A volume per atom of 11.85 Å³ is wanted, within 0.70 Å³. The candidates are 14 crystals of space group Pmc2_1. Each is calculated in turn, with MACE-MPA-0 in MACE.

The candidates are listed below, with their known mean atomic mass.

| candidate | mean atomic mass (u) |
|---|---|
| BiSbTe3 | 143 |
| ZrHfSiC | 77 |
| HgSnH2O4 | 48 |
| VGaO4 | 31 |
| CoNiSiGe | 55 |
| GaInAs2 | 84 |
| ZnCdO2 | 52 |
| NiPdSiGe | 66 |
| HgGeH2O4 | 42 |
| AlGaAsP | 51 |
| HgSiH2O4 | 37 |
| TaInSeS | 102 |
| ScTaGa2Ag2 | 97 |
| ZrNiSi2 | 52 |

Earlier results are available for crystals of space group Pmc2_1. They show that those with a higher mean atomic mass mostly have a larger volume per atom, and the candidates are chosen accordingly.

The search begins with BiSbTe3. It gives 37.12 Å³.

Too high a value is found. Next comes HgGeH2O4, whose mean atomic mass is lower, at 42 u. The result is 10.26 Å³.

The target is placed at a mean atomic mass of about 48 u by a straight line. The nearest candidate left is HgSnH2O4, with 48 u. It gives 11.52 Å³.

The crystal sought has therefore been found.